## Matching the minimum optical phonon frequency of AlN (zinc blende) to a goal through the biaxial strain in the (110) plane

We want to find the biaxial strain in the (110) plane at which AlN (zinc blende) has a minimum optical phonon frequency of 650.3 cm⁻¹, give or take 3.0 cm⁻¹. To find it, we run PBE calculations in Quantum ESPRESSO. The available settings are limited to -1.6, -0.8, +0.8 and +1.6 %.

We start at -1.6 % and get 657.9 cm⁻¹.

The value from the first run, made at one end of the range of settings, is too high. The remaining candidates all lie on one side of it. Taking +0.8 % next, we get 624.6 cm⁻¹.

A linear estimate from the last two runs points to about -1.05 %. The nearest setting we can use is -0.8 %, and it gives 649.8 cm⁻¹.

The result is close enough to the target, so we are done after three runs.